Calculations with PBE in VASP determine at which biaxial strain in the (001) plane the volume per atom of Ba2NbRuO6 (P4/mmm) reaches 13.989 Å³ within 0.030 Å³. Runs exist for 0, +1, +2 and +3 % and for no other setting.

A first run at 0 % gives 13.599 Å³.

The result is too low. It is known that stretching a crystal usually gives it more volume, which points to +1 %. The run at +1 % gives 13.802 Å³.

A linear estimate from the last two runs puts the target at about +1.9 %. The nearest setting available is +2 %, which gives 14.009 Å³.

This is within tolerance of the target, and the search ends.